Target: a density of states near the Fermi level of 0.279 states/eV per atom for Pd2Si (P-62m), within 0.005 states/eV per atom. Setting varied: thickness of a film with (10-10) faces. Method: PBE in VASP 6.6.1. Values are available at 5.7, 11.3, 17 and 22.6 Å. Other settings have no entries.

The search begins at 22.6 Å, with a result of 0.226 states/eV per atom. The first result, from an end setting, was too low. Settings on one side are all that is left. We try 11.3 Å next. The result is 0.281 states/eV per atom. That is within the tolerance. In total the search took two runs.